# Finding the strain along [0001] under uniaxial stress that gives K2GeF6 (P-3m1) the wanted uniaxial stress

This entry tracks the search for the strain along [0001] under uniaxial stress that brings the uniaxial stress of K2GeF6 (P-3m1) to −0.662 GPa, within 0.060 GPa, using PBEsol calculations in VASP 6.6.1. Runs exist for -1.5, -0.75, +0.75 and +1.5 % and for no other settings.

A first calculation at −0.75 % comes out at −0.327 GPa. The value so far is too high. Since more stretching needs more tensile stress, the next setting to try is −1.5 %, which gives −0.677 GPa. That result is within the tolerance, which ends the search.